My question here is which of 12 crystals that contain copper reaches a volume per atom of 19.18 Å³, with a tolerance of 0.30 Å³. I answered it by calculating candidates one after another with PBE+D4 in CP2K 2026.2.

The following table shows the mean atomic mass for each candidate, known in advance.

| candidate | structure | mean atomic mass (u) |
|---|---|---|
| CuBiO2 | P4mm | 76.1 |
| CdCuAg | Cmcm | 94.6 |
| CaCuSO | Pmmm | 37.9 |
| Al2Cu | I4/mcm | 39.2 |
| In3Cu5O4 | C2/m | 60.5 |
| Cd4CuAg7 | P-3m1 | 105.7 |
| Cu2Te | antifluorite | 84.9 |
| InCuO2 | R-3m | 52.6 |
| Cu2NCl | C2 | 44.1 |
| CaCuSeO | Pmmm | 49.6 |
| CuHgBr2 | P-4m2 | 106.0 |
| CuSe3 | P4/mmm | 75.1 |

In earlier results for crystals that contain copper, the mean atomic mass and the volume per atom have mostly risen together, a higher mean atomic mass going with a larger volume per atom. I follow this trend in picking the next candidate.

1. For CaCuSeO, the first candidate, I obtain 18.44 Å³.
2. This is too low, so I turned to a crystal with a higher mean atomic mass: InCuO2, whose mean atomic mass is 52.6 u. It gives 14.09 Å³.
3. Against the tendency I had assumed, InCuO2 moves the value away from the target. This shows that the mean atomic mass does not determine everything. The search continues. As the value is too low, I went on to Cu2Te, whose mean atomic mass of 84.9 u is higher. The calculation gives 19.08 Å³.

This is the crystal I was looking for, so the search ends here, after three runs.